Using the unnamed code with r2SCAN, I looked for the share of O replaced by S at which the Young's modulus of CdO (rock salt) came to 142.8 GPa, allowing a deviation of 2.0 GPa. Only the settings 0, 25, 50, 75 and 100 % were available for runs, so I could not check anything in between.

The first run, at 75 %, gave 106.4 GPa. The result fell short of the target, and I did not yet know which way to go, so I ran 25 % next to find out. It gave 128.3 GPa. Still not far enough, though the direction was right, so I continued to 0 %. That gave 142.8 GPa. With that run inside the tolerance, the search was complete after three runs.